This search covers 12 crystals that contain phosphorus. The goal is a Debye temperature of 230.6 K, within 8.0 K. Candidates are calculated one at a time with SevenNet-l3i5 in SevenNet. We already have the mean atomic mass of each candidate. The table shows these values.

```
candidate     structure  mean atomic mass (u)
Ru2SiP           Pmc2_1                  65.3
TaNb3As2P2         Pmm2                  83.9
Ga6InSb5P2          R3m                  86.0
Ti2NbP2C           P3m1                  43.8
Ga6As5P            P3m1                  68.7
InP            wurtzite                  72.9
Cd2Ge2Bi2AsP         P1                 111.7
PtP2               C2/c                  85.7
LuCo4P2        P4_2/mnm                  67.5
TaNbP2             Pmma                  84.0
Ga2AsP            I-42d                  61.3
AlGa4InP6          P3m1                  50.5
```

Among crystals that contain phosphorus, a higher mean atomic mass mostly goes with a lower Debye temperature. This is known from earlier results. It guides the choice of candidates.

We start with Ti2NbP2C. The result is 504.3 K. Too high. We move to a higher mean atomic mass and choose Ga6InSb5P2 (86.0 u). The result is 214.5 K. A linear estimate from the last two results points to a mean atomic mass near 83.7 u. The closest remaining candidate is TaNb3As2P2 (83.9 u). The result is 413.9 K. This is too high. So we pick a crystal with a higher mean atomic mass: PtP2, with 85.7 u. It gives 278.2 K. Look at the range of mean atomic mass that the search points to. It runs from 85.7 u to 86.0 u. This range follows from the results so far and from the rule that guided the search. None of the remaining candidates lies in it. Of all crystals tried in the four runs, Ga6InSb5P2 came nearest, at 214.5 K. So the search ends without finding the wanted crystal.